This part records a search among 14 crystals that contain oxygen for a density of 1.96 g/cm³, within 0.30 g/cm³. Each candidate was calculated on its own with RPBE+D3(BJ) in VASP 6.6.1.

The table below gives the known mean atomic mass of every candidate.

\begin{tabular}{lr}
\hline
candidate & mean atomic mass (u) \\
\hline
Cu2O (Pn-3m) & 48 \\
HfO2 (rutile) & 70 \\
WO3 (P4/nmm) & 58 \\
SiO2 (I4/mmm) & 20 \\
HfO2 (P4\_2/nmc) & 70 \\
Al2O3 (R-3c) & 20 \\
CaO (rock salt) & 28 \\
BiClO (P4/nmm) & 87 \\
Al2O3 (P-3m1) & 20 \\
SnO2 (rutile) & 50 \\
MnO2 (P-3m1) & 29 \\
Al2O3 (Pnnm) & 20 \\
MgO (rock salt) & 20 \\
CuO (WC type) & 40 \\
\hline
\end{tabular}

Among crystals that contain oxygen, the earlier calculations mostly pair a higher mean atomic mass with a higher density. I applied this rule only to crystals that contain oxygen when choosing the next candidate.

1. The search began with CaO, which gave a density of 3.85 g/cm³.
2. The result was above the target, so the next run was SiO2, with its lower mean atomic mass of 20 u. It gave 1.89 g/cm³.

That matches the target of 1.96 g/cm³ within the tolerance, which makes this crystal the one sought. The search took two runs.